# Formation energy across crystals of space group P2_1/m that contain tin: looking for a match to the target

The goal here is to find, among 10 crystals of space group P2_1/m that contain tin, one with a formation energy of 0.16 eV/atom, within 0.02 eV/atom. Candidates were calculated one after another with PBEsol in the unnamed code. The volume per atom of each candidate is known from earlier calculations and listed below.

```
candidate  volume per atom (Å³)
GeSn2P4                   26.70
SiSn2C                    21.03
GeSn2As4                  29.62
Si3Sn                     22.92
TiSnO3                    14.15
SiSn2Pb                   32.16
GeSn2N4                   15.16
CuAg2Sn                   16.78
Ge2SnN4                   13.74
AuSn                      21.49
```

Earlier results for crystals of space group P2_1/m that contain tin show that those with a larger volume per atom mostly have a higher formation energy. This guides the choice of the next candidate.

1. The first candidate is GeSn2As4, whose formation energy comes out at 0.19 eV/atom.
2. That is too high, so a crystal with a smaller volume per atom comes next: GeSn2P4, with a volume per atom of 26.70 Å³. It gives 0.26 eV/atom.
3. The result for GeSn2P4 moved away from the target, against the rule of thumb, so the volume per atom is not all that matters. The search continues. Since the value is too high, the next candidate should have a smaller volume per atom. That is AuSn, at 21.49 Å³, and it yields -0.19 eV/atom.
4. The result lies below the target. We therefore moved to a larger volume per atom and tried Si3Sn (22.92 Å³), which gives 0.15 eV/atom.

So this is the crystal we were after, and no further candidates need checking.